Calculations with PET-OMAD-S in UPET are used to find the pressure at which the change in volume per atom of GaInAsP (P3m1) is −2.96 %, within 0.20 %. The available runs are restricted to 1, 2, 3 and 4 GPa, and no intermediate settings can be computed.

The search begins at 4 GPa, where the value is −5.46 %.
The search began at an extreme of the available settings. The value obtained there was too low, which leaves only settings on one side. Of these, 2 GPa is taken next and gives −2.92 %.
With this result inside the tolerance, the search ends.
From interpolation between the calculated points, a value of exactly −2.96 % corresponds to about 2.03 GPa.